Screening crystals of three elements for a target density

Which of 13 crystals of three elements has a density of 4.54 g/cm³, within 0.30 g/cm³? The density is calculated for one candidate at a time with SevenNet-l3i5 in SevenNet 0.13.0.

For each candidate, the mean atomic mass is already known:

```
candidate         structure  mean atomic mass (u)
NbTeF2               P4/mmm                 64.63
ReMoS6                 P4/m                 59.32
Al2CoRu             Heusler                 53.49
MnNi9Pt2              P-3m1                 81.11
BaGeO3     cubic perovskite                 51.59
HfTiO4                 Cmmm                 48.39
Al3CoCu2               Fmm2                 44.50
SiPbC2                 P3m1                 64.83
HfPdSi                 Pnma                104.33
MnRu5Sn6               C2/m                106.05
CoNi2Cu2                R3m                 60.68
Pb2SeS               P4/mmm                131.36
NbWC2                 P-6m2                 75.19
```

The choice is guided by a trend seen in earlier results for crystals of three elements: those with a higher mean atomic mass mostly show a higher density. For the first candidate, MnRu5Sn6, the result is 8.91 g/cm³. The result is above the target. The next candidate, ReMoS6, has a lower mean atomic mass of 59.32 u and gives 4.66 g/cm³. That matches the target of 4.54 g/cm³, and the search stops with this crystal.